Screening sulfur-doped crystals by substitution energy

Here is the search for a substitution energy of 2.245 eV, within 0.200 eV, among 15 sulfur-doped crystals. The substitution energy was calculated for one candidate at a time, with MACE-MPA-0 in MACE. Here are the distances to the site's neighbours of the candidates, as known from previous calculations:

```
candidate	crystal structure	defect	mean distance to neighbours (Å)
Mg3ZnO4	Pm-3m	S-doped, cell of 32 atoms	2.3260
Al5AsP4	R3m	S-doped, cell of 30 atoms	2.4730
Al2PN	R-3m	S-doped, cell of 28 atoms	2.4558
Ti3CN2	P-3m1	S-doped, cell of 24 atoms	2.3170
Ti2AlC	P6_3/mmc	S-doped, cell of 32 atoms	2.2722
LaCl3	P6_3/m	S-doped, cell of 24 atoms	3.2917
Si4Ge3C	Pm	S-doped, cell of 32 atoms	2.5110
B6PN5	Cm	S-doped, cell of 36 atoms	1.8593
Y2Si2O7	P2_1/m	S-doped, cell of 44 atoms	2.0729
GaIn3As4	Amm2	S-doped, cell of 32 atoms	2.6749
OsSe2	Pa-3	S-doped, cell of 24 atoms	2.4516
Li16Nb2N8O	R-3	S-doped, cell of 27 atoms	2.3784
GaAs	wurtzite	S-doped, cell of 48 atoms	2.5111
AlGa3O6	Cm	S-doped, cell of 30 atoms	2.1765
K2Mg2SbAs	C2/c	S-doped, cell of 24 atoms	2.6892
```

For sulfur-doped crystals, previous results suggest that where the distance to the site's neighbours is larger, the substitution energy is mostly lower. I let that guide the search.

For S-doped B6PN5, the first candidate, the substitution energy came out as 3.239 eV. Too high, so I moved to a crystal with a larger distance to the site's neighbours, namely S-doped Y2Si2O7 (2.0729 Å), which gave 3.841 eV. The result for S-doped Y2Si2O7 moved away from the target, against the rule of thumb, so the distance to the site's neighbours is clearly not all that counts. With the result too high, I turned to S-doped Ti3CN2, which has a larger distance to the site's neighbours (2.3170 Å), and obtained 2.271 eV. This crystal fits the target, so no further candidates needed checking.